### Finding the biaxial strain in the (100) plane that gives BaCaMg4P4 (P2/m) a target band gap

At which biaxial strain in the (100) plane does the band gap of BaCaMg4P4 (P2/m) come to 1.525 eV, within 0.005 eV? This was determined from r2SCAN calculations in VASP 6.6.1. Only a fixed set of settings can be used for the runs, namely 0, +1, +2 and +3 %.

At 0 %, a value of 1.575 eV is obtained. A result that is too high at the edge of the range leaves only one direction open. Accordingly, +1 % was chosen next, giving 1.566 eV. The change was in the right direction but too small, so the next run was made further on, at +2 %. This gives 1.522 eV. The result is close enough to the target of 1.525 eV, and three runs were needed in total.

All runs described above are listed below in the order in which they were carried out.

| strain (%) | band gap (eV) |
|---|---|
| 0 | 1.575 |
| 1 | 1.566 |
| 2 | 1.522 |